Target: an electron affinity of 4.71 eV, within 0.10 eV. Candidates: 11 films with (010) faces that contain oxygen. Method: PBE in VASP 6.6.1, one candidate at a time.

Below is the mean nearest-neighbour distance for each candidate. These values come from earlier calculations.

```json
[
  {"candidate": "TaGaO4(010)", "crystal structure": "Pmc2_1", "film": "10.0 Å", "mean nearest-neighbour distance (Å)": 1.95},
  {"candidate": "SnSiO4(010)", "crystal structure": "Cmmm", "film": "13.0 Å", "mean nearest-neighbour distance (Å)": 1.86},
  {"candidate": "La4S5O(010)", "crystal structure": "Cm", "film": "4.3 Å", "mean nearest-neighbour distance (Å)": 2.57},
  {"candidate": "La2S2O(010)", "crystal structure": "Pnma", "film": "8.2 Å", "mean nearest-neighbour distance (Å)": 2.50},
  {"candidate": "AlGaCu2O4(010)", "crystal structure": "C2/m", "film": "7.4 Å", "mean nearest-neighbour distance (Å)": 1.87},
  {"candidate": "SiO2(010)", "crystal structure": "Pna2_1", "film": "14.3 Å", "mean nearest-neighbour distance (Å)": 1.61},
  {"candidate": "ZrWN2O2(010)", "crystal structure": "Pc", "film": "10.2 Å", "mean nearest-neighbour distance (Å)": 1.94},
  {"candidate": "HfTiO4(010)", "crystal structure": "P2_1/m", "film": "5.5 Å", "mean nearest-neighbour distance (Å)": 1.87},
  {"candidate": "TaNbO5(010)", "crystal structure": "P2_1/m", "film": "3.9 Å", "mean nearest-neighbour distance (Å)": 1.86},
  {"candidate": "TiSiO4(010)", "crystal structure": "Cmmm", "film": "6.4 Å", "mean nearest-neighbour distance (Å)": 1.80},
  {"candidate": "YNbO4(010)", "crystal structure": "C2/c", "film": "16.6 Å", "mean nearest-neighbour distance (Å)": 1.95}
]
```

For films with (010) faces that contain oxygen, earlier results link the two properties. Those with a larger mean nearest-neighbour distance mostly have a smaller electron affinity. The next candidate is chosen on this basis. The search begins with SnSiO4(010), which gives 5.91 eV. Too high. We pick a candidate with a larger mean nearest-neighbour distance, TaGaO4(010) (1.95 Å). The result is 4.68 eV. This crystal is the match. The search took two runs.